We search 13 films that contain silicon for one with an ionisation energy of 4.447 eV, within 0.200 eV. Each candidate is calculated separately with PBE+D3(BJ) in VASP. The relaxed structures come from PBE.

Here is the band gap of each candidate, taken from earlier calculations.

| candidate | crystal structure | film | band gap (eV) |
|---|---|---|---|
| SnGeSiC(11-20) | P3m1 | 3.8 Å | 0.75 |
| SiSn(100) | Pmma | 8.4 Å, H-capped | 1.06 |
| Si2Ge2SnC(010) | Cm | 7.4 Å | 0.30 |
| SiC(10-10) | wurtzite | 21.4 Å, H-capped | 2.46 |
| Si3GeC2(100) | Imm2 | 9.7 Å | 0.55 |
| Al4SiC2(11-20) | – | 7 Å, Si at the surface | 0.30 |
| CaAl2SiPb(11-20) | P3m1 | 8.7 Å | 0.20 |
| Si5SnC6(10-10) | P31m | 14.3 Å | 1.74 |
| Si4SO7(110) | – | 12 Å, S at the surface | 3.08 |
| MgSiO3(100) | C2/m | 15.6 Å | 3.12 |
| SiO2(0001) | P3_221 | 9.2 Å | 3.51 |
| SiGeO4(001) | P2_1 | 21.4 Å | 2.54 |
| Si4SeO7(110) | – | 12 Å, Se at the surface | 2.67 |

Earlier results for films that contain silicon show that a larger band gap mostly goes with a higher ionisation energy. This guides the choice.

For Si4SeO7(110), the first candidate, the ionisation energy is 6.557 eV. This is too high, so we pick a crystal with a smaller band gap: SiSn(100), at 1.06 eV. It gives 4.581 eV. The result meets the target of 4.447 eV, so this is our crystal.